Determination of the pressure at which ZrPbN2 (P3m1) attains a specified band gap

The task is to find the pressure at which ZrPbN2 (P3m1) has a band gap of 0.47 eV, to within 0.02 eV. The answer is sought through PBE+D3(BJ) calculations in the unnamed plane-wave code. Runs can be performed only at 0, 1.5, 3, 4.5 and 6 GPa.

At 0 GPa, the starting point, the result is 0.90 eV. At the extreme setting used first, the value was too high. This leaves only the settings on one side to be tried. The run at 3 GPa gives 0.63 eV.

From the last two runs, a linear estimate puts the target at about 4.8 GPa. At 4.5 GPa, the nearest setting to this, the result is 0.53 eV. The straight line through the two most recent results meets the target at about 5.4 GPa. The nearest possible setting is 6 GPa, and it gives 0.42 eV. No available setting meets the target. Settings 4.5 GPa and 6 GPa are adjacent and bracket 0.47 eV, yet both miss it by more than the tolerance. The nearer result, 0.42 eV, comes from 6 GPa, and a straight line between the two results crosses the target at roughly 5.3 GPa.

Table of runs, in order of execution:

```
pressure (GPa)  band gap (eV)
0                        0.90
3                        0.63
4.5                      0.53
6                        0.42
```